We now ask which of 8 crystals with the rock-salt structure that contain phosphorus has a longitudinal speed of sound of 7.83 km/s, within 0.10 km/s, calculating the longitudinal speed of sound for one candidate at a time with r2SCAN in VASP.

The table below gives the volume per atom of every candidate, taken from earlier calculations.

```
candidate  volume per atom (Å³)
TiP                       15.47
InP                       20.73
YP                        22.93
TaP                       16.06
ScP                       18.86
LaP                       27.90
AlP                       16.02
GaP                       16.75
```

Within crystals with the rock-salt structure that contain phosphorus, earlier results show that a lower longitudinal speed of sound is mostly found together with a larger volume per atom, and we let this guide the choice. Beginning with InP, we find a longitudinal speed of sound of 4.89 km/s. Since the value is too low, the search turns to a smaller volume per atom, choosing TiP (15.47 Å³). It gives 7.87 km/s. The result lies close enough to the target of 7.83 km/s, and this crystal is therefore the one sought.